I looked for the thickness of a film with (11-20) faces at which CaLi4MgSi2 (R3m) has a surface energy of 0.787 J/m², within 0.004 J/m². The runs used PBEsol in GPAW 26.7.0. We can only run it at 4.5, 6.7, 9 and 11.2 Å.

The first run, at 9 Å, gave 0.757 J/m².

That was below the target, and one run can't show the direction. A second run at 6.7 Å gave 0.756 J/m².

The result moved the wrong way. So the next run was at 11.2 Å, on the other side. It gave 0.789 J/m².

This lies within the tolerance of the target. The search took three runs.

For reference, this is the full list of runs in the order they were done.

| thickness (Å) | surface energy (J/m²) |
|---|---|
| 9 | 0.757 |
| 6.7 | 0.756 |
| 11.2 | 0.789 |